# Crystals that contain cadmium and their band gaps: finding the one we needed

We had 10 crystals that contain cadmium and wanted one with a band gap of 2.6 eV, give or take 0.1 eV. Each candidate took its own PBEsol calculation in VASP, one after the other.

The mean atomic mass of every candidate was already known and was listed as follows.

| candidate | structure | mean atomic mass (u) |
|---|---|---|
| ZnAl2Ga2CdO8 | Imm2 | 35.7 |
| Sc2Cd3SnO8 | Cm | 48.1 |
| CdSb | Pbca | 117.1 |
| CdHgTeSe | P3m1 | 129.9 |
| Zn3Cd2Te4Se | R3m | 101.0 |
| MnCdTe2 | Pmmm | 105.6 |
| K4Zn3CdO6 | P1 | 40.1 |
| CdCO3 | R-3c | 34.5 |
| MgZnCd2Te3Se | P1 | 97.0 |
| Mg3CdS4 | P-6m2 | 39.2 |

We relied on a trend from earlier results for crystals that contain cadmium: a higher mean atomic mass mostly came with a smaller band gap.

1. The first candidate was MnCdTe2, and its band gap came out as 0.0 eV.
2. It was too low, so we went for a crystal with a lower mean atomic mass. That was CdCO3, at 34.5 u, and it came out at 2.8 eV.
3. We drew a straight line through the last two points, which hit the target at a mean atomic mass of about 39.6 u. The closest remaining candidate was Mg3CdS4 (39.2 u), and it came out at 1.8 eV.
4. The value was too low. Next came ZnAl2Ga2CdO8, a crystal with a lower mean atomic mass (35.7 u), and it gave 2.5 eV.

That matched the target of 2.6 eV, and the search ended after four runs.